We look for the pressure that gives W2Si3Ge (Cmmm) a mean nearest-neighbour distance of 2.5883 Å, to within 0.0010 Å, using PET-OMAD-S in UPET. We can run the calculations only at 0, 2.5, 5 and 7.5 GPa.

The run at 0 GPa gives 2.6034 Å. We know that pressure usually brings the atoms closer together. With the value too high, the next setting is 5 GPa, and it returns 2.5890 Å. That lies close enough to 2.5883 Å, and the search ends after two runs.